Screening of crystals that contain antimony for a target maximum zone-centre phonon frequency without LO shift

The task was to find which of 10 crystals that contain antimony had a maximum zone-centre phonon frequency without LO shift of 1001.44 cm⁻¹, within 8.00 cm⁻¹. The maximum zone-centre phonon frequency without LO shift was calculated with SevenNet-l3i5+D3(BJ) in SevenNet for one candidate at a time. The table below lists the volume per atom of each candidate, taken from earlier calculations.

| candidate | volume per atom (Å³) |
|---|---|
| Al4SbAs2P (Amm2) | 23.689 |
| SnSb2Te2Se2 (R3m) | 28.664 |
| Sb2Te2Se (C2/m) | 29.691 |
| In4SbAs2P (Amm2) | 29.335 |
| TaSbO5 (I4mm) | 18.684 |
| Bi2Sb2Te5Se (Pm) | 31.714 |
| BiSb5Te7Se2 (Cm) | 30.660 |
| Al4SbAs3 (Cm) | 24.579 |
| BiSb3Te4Se2 (Pm) | 29.872 |
| Al4SbAs3 (P3m1) | 24.321 |

Earlier results showed a trend for crystals that contain antimony: those with a larger volume per atom mostly had a lower maximum zone-centre phonon frequency without LO shift. This guided which candidate was tried.

1. The first calculation was for In4SbAs2P, and the result was 297.89 cm⁻¹.
2. This was too low, so a crystal with a smaller volume per atom was chosen next: TaSbO5, whose volume per atom was 18.684 Å³. It gave 997.66 cm⁻¹.

This was the crystal that was being looked for, so the search ended.